Search over biaxial strain in the (0001) plane for a target density in Nb3CoS6 (P6_322)

Goal: a density of 5.27 g/cm³ (within 0.02 g/cm³) for Nb3CoS6 (P6_322), reached by changing the biaxial strain in the (0001) plane. Calculations were done with PBEsol in VASP 6.6.1. The possible settings were -3, -1.5, 0, +1.5 and +3 %, and runs were restricted to these.

The first run, at 0 %, gave 5.51 g/cm³. Because stretching a crystal usually lowers its density and the last result was too high, the next setting followed directly: +1.5 %. Its run gave 5.39 g/cm³. Following a straight line through the last two points, the target should be reached near +3.0 %. We used +3 %, the nearest available setting, and obtained 5.28 g/cm³. The value was within the tolerance, so we stopped after three runs.